The task is to find the strain along [0001] under uniaxial stress at which HfSeS (P3m1) has a density of 6.731 g/cm³, to within 0.010 g/cm³. I use PBE+D3(BJ) in GPAW for the runs. In this workflow I am limited to the settings 0, +1.5, +3 and +4.5 %.

The first run, at 0 %, gives 7.010 g/cm³. The value so far is too high. Since stretching a crystal usually lowers its density, I moved to +1.5 %, which gave 6.917 g/cm³. From the last two runs, a linear estimate gives roughly +4.5 %. I use +4.5 %, as close as the settings allow, and get 6.730 g/cm³. The value is within the tolerance, which completes the search in three runs.